# Finding a wanted density among crystals that contain carbon

The task is to find, among 11 crystals that contain carbon, one with a density of 3.107 g/cm³, to within 0.500 g/cm³. Each candidate needs its own SevenNet-0 calculation in SevenNet 0.13.0. The mean atomic mass is known for all candidates and appears in the following table.

```
candidate          mean atomic mass (u)
Hf2Ta5C7 (I4/mmm)                    96
WSi3C4 (P3m1)                        40
SiGeC (C2/m)                         38
CaSc2CO2 (I4/mmm)                    29
CuAg2C3S3N3 (Cm)                     38
K2CO3 (C2/c)                         23
Li2SeC2SN2 (P1)                      22
HfTa5C6 (C2/m)                       96
Si5Ge3SnC3 (Cm)                      43
NbWCN (P3m1)                         76
HfTiCO (P4/mmm)                      64
```

Earlier results for crystals that contain carbon show that a higher mean atomic mass mostly goes with a higher density. We use this to choose the next candidate.

The search begins with K2CO3. The calculation yields a density of 2.328 g/cm³. Since the value falls short of the target, CaSc2CO2 comes next, with a higher mean atomic mass of 29 u. It gives 3.143 g/cm³. That matches the target of 3.107 g/cm³, and the search ends after two runs.